Locating the strain along [1-100] under uniaxial stress that yields the required volume per atom in Al2O3 (R-3c)

Runs with PBEsol in VASP are used to determine the strain along [1-100] under uniaxial stress at which Al2O3 (R-3c) has a volume per atom of 8.700 Å³, within 0.010 Å³. Calculations are available only at 0, +1.5, +3 and +4.5 %.

The search begins at +1.5 %, which gives 8.632 Å³. At this stage the result is too low. It is known that stretching a crystal usually gives it more volume, so the search moved to +3 %, which gave 8.700 Å³. The result is within the tolerance, and no further runs are needed.